Which of the 11 crystals of space group R-3 that contain oxygen has a density of 6.388 g/cm³, to within 0.100 g/cm³? Calculations with PET-OMat-S in UPET answer this, taking one candidate at a time. Known mean atomic mass of the candidates:

<table>
<tr><th>candidate</th><th>mean atomic mass (u)</th></tr>
<tr><td>Ba2Zr2Ti3O12</td><td>41.72</td></tr>
<tr><td>AgPO3</td><td>37.37</td></tr>
<tr><td>MgMnO3</td><td>25.45</td></tr>
<tr><td>CsAlC2O6</td><td>27.99</td></tr>
<tr><td>Cd2SiGeO6</td><td>42.15</td></tr>
<tr><td>NaY2FeO6</td><td>35.26</td></tr>
<tr><td>Ti3SnO8</td><td>32.53</td></tr>
<tr><td>CoSnO3</td><td>45.13</td></tr>
<tr><td>MgCuO3</td><td>27.17</td></tr>
<tr><td>LiAlC2O6</td><td>15.39</td></tr>
<tr><td>TiIrO3</td><td>57.62</td></tr>
</table>

For crystals of space group R-3 that contain oxygen, earlier results indicate that the density is mostly higher where the mean atomic mass is higher. The search uses this as a guide. Starting with CsAlC2O6, the calculated density is 3.431 g/cm³. The value is below the target, which calls for a higher mean atomic mass. CoSnO3, at 45.13 u, gives 6.352 g/cm³. With this result the crystal matches the target of 6.388 g/cm³ within the tolerance, and the search stops.